At which strain along [0001] under uniaxial stress does Ga4InSbP4 (R3m) have a volume per atom of 22.732 Å³, to within 0.010 Å³? Calculations with PBEsol in VASP are used to answer this. The available settings are -1, -0.5, 0, +0.5 and +1 %, and runs at settings in between are not possible.

A first run at +1 % comes out at 22.875 Å³.

So far the result is too high. It is known that stretching a crystal usually gives it more volume. Following this, the search moves to 0 % and obtains 22.739 Å³. Here the result falls within the tolerance around the target 22.732 Å³, and the search ends.